One at a time, 10 crystals that contain lead are calculated with PET-OMat-S in UPET until one gives a maximum zone-centre phonon frequency without LO shift of 230 cm⁻¹ within 20 cm⁻¹.

Previously calculated values of the bulk modulus for all candidates are collected in the table that follows.

| candidate | bulk modulus (GPa) |
|---|---|
| MgPb2S3 (P-3m1) | 57.23 |
| Ge5Pb3 (Pmm2) | 38.51 |
| GePb4C3 (P-4m2) | 63.52 |
| Ge2Pb5C3 (Imm2) | 53.66 |
| TaFePb2O6 (C2/m) | 78.87 |
| TiCuPbH6 (F-43m) | 61.00 |
| Ge3SnPb2 (I-4m2) | 40.33 |
| ZrTiPb2O6 (P4mm) | 79.93 |
| MgPbAsP (I2_12_12_1) | 42.28 |
| NbFePb2O6 (Amm2) | 96.58 |

For crystals that contain lead, earlier results show that a higher bulk modulus mostly goes with a higher maximum zone-centre phonon frequency without LO shift. This trend guides the choice of the next candidate. First in line is MgPbAsP, with a maximum zone-centre phonon frequency without LO shift of 323 cm⁻¹. Next is Ge5Pb3, whose bulk modulus of 38.51 GPa is lower. Its result is 232 cm⁻¹. This identifies the crystal sought, which concludes the search.